Using PET-OMAD-S in UPET, we calculate the density of AlInAsP (P3m1) at several settings of the biaxial strain in the (0001) plane, looking for the one that gives 4.327 g/cm³ within 0.007 g/cm³. Runs are available at -2.4, -1.6, -0.8 and 0 % and at no other settings.

Starting at 0 %, the calculation returns 4.273 g/cm³. A value that is too low can be corrected with some basic physics: stretching a crystal usually lowers its density. So we move to -1.6 %. This gives 4.371 g/cm³.

Drawing a straight line through the last two results, we expect the target near -0.88 %. We run at -0.8 %, the closest setting we can use, and get 4.322 g/cm³. That result is close enough to 4.327 g/cm³, and we can stop.

The table below lists every run described above, in the order in which it was made.

```
strain (%),density (g/cm³)
0,4.273
-1.6,4.371
-0.8,4.322
```